## Finding the right strain along [001] under uniaxial stress for a target minimum direct gap of MgSe (rock salt)

We want to find the strain along [001] under uniaxial stress at which MgSe (rock salt) has a minimum direct gap of 2.278 eV, to within 0.020 eV. The calculations use PBEsol in the unnamed plane-wave code. Calculations can be done at 0, +1.2, +2.4 and +3.6 % and at no other settings.

A first run at 0 % comes out at 2.504 eV. We started at the edge of the range and landed too high. From here the search can only go one way, so we try +2.4 %. This gives 2.325 eV.

Still short of the target, so we push on to +3.6 %, which gives 2.244 eV. The results for the neighbouring settings +2.4 % and +3.6 % bracket 2.278 eV, but both fall outside the tolerance. The nearest is +3.6 %, at 2.244 eV. If we interpolate in a straight line, the target sits at about +3.1 %.